**Search among crystals that contain lithium for a target density**

Sought: a crystal among 11 crystals that contain lithium whose density is 5.09 g/cm³, within 0.20 g/cm³. The density is obtained with MACE-MPA-0+D3(BJ) in MACE, for one candidate at a time. The mean atomic mass of each candidate is already known and is listed below.

| candidate | structure | mean atomic mass (u) |
|---|---|---|
| LiNbO2 | P6_3/mmc | 32.96 |
| CsLi2Cl3 | Cmcm | 42.19 |
| Li3TaNb2O9 | Cm | 35.44 |
| LiCuAg6O4 | C2 | 65.14 |
| Li2TaPO6 | R-3 | 32.18 |
| LiTaO3 | R3c | 47.18 |
| LiTaO3 | R-3c | 47.18 |
| Na3LiNb4O12 | C2 | 31.98 |
| BaLiF3 | cubic perovskite | 40.25 |
| Li3AsO4 | Pnma | 19.97 |
| LiZr2BiO6 | Pmm2 | 49.44 |

Earlier results for crystals that contain lithium show that those with a higher mean atomic mass mostly have a higher density. This was used to guide the choice of candidates.

The first candidate is Na3LiNb4O12, and its density comes out as 3.89 g/cm³. Since the value is too low, a candidate with a higher mean atomic mass is chosen. BaLiF3 (40.25 u) gives 5.21 g/cm³. The target 5.09 g/cm³ is thereby met, so this crystal was taken as the one looked for.